Using r2SCAN in VASP, I searched for the pressure at which the calculated lattice parameter a of Al12CuIr3 (Pmm2) equals 4.28 Å to within 0.01 Å. Calculations can be carried out only at the following settings: 0, 2.5, 5 and 10 GPa.

My first run used 0 GPa and gave a value of 4.39 Å. Given that pressure usually shortens the lattice parameters, and that the value so far was too high, the appropriate next setting was 2.5 GPa. At this setting I found 4.36 Å. A straight line through the last two runs reaches the target at about 9.2 GPa. The nearest available setting is 10 GPa, which gave 4.28 Å. I consider the search complete at 10 GPa, where I obtain 4.28 Å. In all, it required three runs.